Target: a mean nearest-neighbour distance of 3.2515 Å, within 0.0400 Å. Candidates: 13 crystals that contain lanthanum. Each is calculated in turn with MACE-MPA-0 in MACE.

The mean atomic mass of each candidate is already known:

| candidate | structure | mean atomic mass (u) |
|---|---|---|
| La4BiSbS4 | P4/mmm | 101.5 |
| La3ZnO4 | P-43m | 68.3 |
| BaLaZn2Ge2 | P-6m2 | 92.0 |
| LaRh2Ge2 | I4/mmm | 98.0 |
| La2ScRuO6 | Fm-3m | 52.0 |
| LaYAl2O6 | Pmma | 37.8 |
| NaLaSeO | R3m | 64.2 |
| Na2La2Si3O10 | I4/mmm | 33.4 |
| LaBi2 | Cmce | 185.6 |
| La2AuPdSi4 | Amm2 | 86.7 |
| La3YO6 | P3m1 | 60.2 |
| LaPbB12 | P4/mmm | 34.0 |
| LaPdSb2 | P4/nmm | 122.2 |

For crystals that contain lanthanum, mean atomic mass and mean nearest-neighbour distance mostly rise together: a higher mean atomic mass, a larger mean nearest-neighbour distance. This guides which candidate comes next.

1. First candidate: LaPdSb2, with 2.9927 Å.
2. This is too low. The next candidate is LaBi2, whose mean atomic mass is higher, at 185.6 u. It gives 3.2339 Å.

This is the crystal searched for. The search ends.